We look for the biaxial strain in the (0001) plane at which the maximum zone-centre phonon frequency without LO shift of ZrB2 (P6/mmm) reaches 814.57 cm⁻¹ within 6.00 cm⁻¹, and answer this with PBE calculations in VASP 6.6.1. Calculations are possible at -3.6, -2.4, -1.2 and 0 % and at no intermediate or further settings.

We start at -3.6 % and obtain 895.67 cm⁻¹. A first result above the target at the outermost setting leaves only one direction open. The search therefore turns to -2.4 % and finds 853.79 cm⁻¹. Drawing a straight line through the last two results, we expect the target at about -1.3 %. The nearest setting, -1.2 %, yields 811.26 cm⁻¹. With this value inside the tolerance, no further run is needed.